### Finding the biaxial strain in the (0001) plane that gives MgCdSiGeO6 (R3) the volume per atom I want

Which biaxial strain in the (0001) plane brings the volume per atom of MgCdSiGeO6 (R3) to 10.61 Å³, within 0.02 Å³, can be answered with PBE calculations in VASP, and that is what was done here. The choice is restricted to 0, +0.75, +1.5 and +2.25 %, since those are the only settings at which runs can be made.

At 0 %, the first result is 10.38 Å³. Because stretching a crystal usually gives it more volume, a result that is too low points toward +0.75 %. Running that setting gives 10.49 Å³. Following a linear estimate based on the last two runs, the target lies near +1.57 %. The nearest available choice, +1.5 %, gives 10.60 Å³. That is within the tolerance of the target, so the search stops here.